Which of the 10 crystals that contain aluminium has a band gap of 3.104 eV, within 0.100 eV? We calculate the band gap of one candidate after another with WC in GPAW. All structures had been relaxed with PBEsol before the properties were calculated with a different method.

For each candidate, the mean atomic mass is known in advance, as the following table shows.

```
candidate          mean atomic mass (u)
Al4CoNiRh2 (I4mm)                    54
AlI3O9 (P6_3)                        42
Al3Pd2 (P-3m1)                       59
AlGaInAs3 (Imm2)                     73
Al2SbP (R3m)                         52
AlBN2 (R3m)                          16
AlCuIr (Fmmm)                        94
Al2Ga3AsP4 (Cm)                      46
AlNiCuIr (Pmmm)                      85
AlGa3P4 (P-43m)                      45
```

Among crystals that contain aluminium, a higher mean atomic mass has mostly gone together with a smaller band gap in earlier results. This trend, which we apply only within crystals that contain aluminium, guides our choice.

The search starts with Al2Ga3AsP4, for which the result is 1.348 eV.

The result is too low, so we pick AlBN2, which has a lower mean atomic mass of 16 u. Its calculation gives 3.050 eV.

This crystal satisfies the target of 3.104 eV, which ends the search.